## Searching among crystals that contain sulfur for a chosen band gap

This section searches 13 crystals that contain sulfur for one with a band gap of 0.66 eV, to within 0.08 eV. Candidates are calculated one at a time with PBEsol+D3 in PySCF. All structures entering these calculations had previously been relaxed with PBEsol.

The mean atomic mass of every candidate is already known and is listed in the following table.

| candidate | structure | mean atomic mass (u) |
|---|---|---|
| Cd2SeS | P3m1 | 84.0 |
| BaSeS3 | P2_1/m | 62.5 |
| Zn4TeSe2S | P3m1 | 72.4 |
| Cd5TeSe2S2 | I-4m2 | 91.2 |
| Zn3SeS2 | P3m1 | 56.5 |
| ZnCd3S4 | P-43m | 66.4 |
| Zn2SeS | P-4m2 | 60.4 |
| Cd8Te4SeS3 | P3m1 | 99.1 |
| Zn3TeSeS | P3m1 | 72.5 |
| Na4SeS | P4/mmm | 33.8 |
| CaS | rock salt | 36.1 |
| Cd4Te2SeS | Amm2 | 102.0 |
| AgSbS2 | C2/c | 73.4 |

Among crystals that contain sulfur, earlier results show that those with a higher mean atomic mass mostly have a smaller band gap. This trend guided the choice of candidates. For ZnCd3S4, the first candidate, the band gap is 1.15 eV. Since the result lies above the target, the next candidate should have a higher mean atomic mass. This is Cd2SeS, with 84.0 u, and its calculation gives 0.63 eV. With this result the search is complete: this crystal is the one that was looked for, and it took two runs to find it.